At what biaxial strain in the (10-10) plane does the density of AlBAsN (R3m) come to 4.00 g/cm³, within a tolerance of 0.01 g/cm³? This is settled by calculations at the LAK level in VASP. Calculations are, however, available only at 0, +0.8, +1.6 and +2.4 %, so the answer must be drawn from these settings alone.

At 0 %, the calculation yields 4.17 g/cm³. It is known that stretching a crystal usually lowers its density. As the result obtained so far is too high, the search moves accordingly to +0.8 %, where the value is 4.11 g/cm³. Drawing a straight line through the two most recent results, one expects the target at roughly +2.27 %. At +2.4 %, the nearest available setting, the value is 4.00 g/cm³. This agrees with the target of 4.00 g/cm³ to within the tolerance, and the search ends after three runs.

The table that follows sets out all of these runs in the sequence in which they were performed.

```
strain (%)  density (g/cm³)
0                      4.17
0.8                    4.11
2.4                    4.00
```